At which biaxial strain in the (001) plane does GeS2 (I-42d) have a band gap of 3.952 eV? A deviation of up to 0.006 eV is accepted. The search uses mTASK calculations run in VASP 6.6.1. The crystal structures had been relaxed with HSE06 before these calculations. Calculations can be performed at -1.5, 0, +1.5 and +3 % and at no other setting.

At 0 %, the first run gives 3.936 eV. This value is too low. One run does not show which way to go. A second run is therefore made at +3 %. It gives 3.980 eV. Drawing a straight line through the last two runs puts the target at about +1.1 %. The run is made at +1.5 %, as close as possible. It gives 3.965 eV. The settings 0 % and +1.5 % are neighbours in the range. The target of 3.952 eV lies between their results. Neither result is within the tolerance. The closer one is +1.5 %, with 3.965 eV. A straight line between the two results reaches the target at about +0.8 %.

All runs from this protocol are collected in the following table. They appear in the order of execution.

| strain (%) | band gap (eV) |
|---|---|
| 0 | 3.936 |
| 3 | 3.980 |
| 1.5 | 3.965 |